### Finding the pressure that sets the band gap of Ga2InAsP2 (P3m1)

For Ga2InAsP2 (P3m1), the pressure is adjusted until the band gap comes to 1.217 eV, within 0.020 eV. The band gap is calculated with HSE06 in VASP 6.6.1. The input structures had been relaxed with r2SCAN. Runs are available only at 0, 2, 4 and 6 GPa.

The first setting is 0 GPa. It gives 1.077 eV. The starting setting was the most extreme one available. Its value fell short of the target. Settings on the far side do not exist, so the search moved the other way. With 4 GPa, the value is 1.348 eV. A linear estimate from the last two runs puts the target near 2.1 GPa. The closest setting is 2 GPa, which gives 1.220 eV. The search finished after three runs. The last result is within the tolerance.